I wanted to find the biaxial strain in the (0001) plane at which Zn3SeS2 (P3m1) has a lattice thermal conductivity at 300 K of 15.93 W/(m K) (tolerance 0.20 W/(m K)), so I ran VASP 6.6.1 with PBEsol at several settings. Runs are possible only at -1.5, 0, +1.5 and +3 %.

The first calculation was at 0 %. It came out at 17.70 W/(m K).
That is too high, and from one run I couldn't tell which way to go, so I tried +1.5 % next. It gave 15.90 W/(m K).
Close enough to the target, so I stopped here.
Exactly 15.93 W/(m K) should be reached near +1.48 %, interpolating between the results.